Adjusting biaxial strain in the (0001) plane to reach a target in-plane stress in GaInBi2 (R3m)

Target for this series: an in-plane stress of -1.291 GPa for GaInBi2 (R3m), within 0.100 GPa, by adjusting the biaxial strain in the (0001) plane. Calculations are done with LDA in VASP 6.6.1. The accessible settings are limited to -1.6, -0.8, +0.8 and +1.6 %, and the answer is therefore confined to these values.

The initial run at -0.8 % returned -0.644 GPa.

It is known that more stretching needs more tensile stress. As the present value is too high, the search moved to -1.6 %, which gave -1.316 GPa. The target is thus met within the tolerance, and the search concludes.